**Setting the Fermi velocity of SnPb (R-3m) by adjustment of the biaxial strain in the (10-10) plane**

At what biaxial strain in the (10-10) plane does the Fermi velocity of SnPb (R-3m) come to 12.312 ×10⁵ m/s, within a tolerance of 0.030 ×10⁵ m/s? This is settled by calculations at the PBE level in the unnamed plane-wave code. Calculations are, however, available only at -3, -1.5, 0, +1.5 and +3 %, so the answer must be drawn from these settings alone.

At 0 %, the calculation yields 12.657 ×10⁵ m/s. The value exceeds the target. Since one run alone does not reveal the direction of change, a further calculation is performed at +3 %, yielding 12.310 ×10⁵ m/s.

The target of 12.312 ×10⁵ m/s is thereby met to within the tolerance, and the search stops here. An interpolation between the calculated points puts the exact value of 12.312 ×10⁵ m/s at roughly +2.98 %.